## ZnAlInO4 (Imma): finding the strain along [010] under uniaxial stress that gives the wanted volume per atom

At which strain along [010] under uniaxial stress does the volume per atom of ZnAlInO4 (Imma) reach 10.86 Å³, within 0.01 Å³? I answered this with PBEsol calculations in the unnamed code. The only settings available for runs are -4.5, -3, -1.5 and 0 %.

The first run, at -3 %, gives 10.93 Å³.

The result so far is too high. Since stretching a crystal usually gives it more volume, I moved to -4.5 %, which gives 10.86 Å³. That is close enough to 10.86 Å³, so I ended the search here.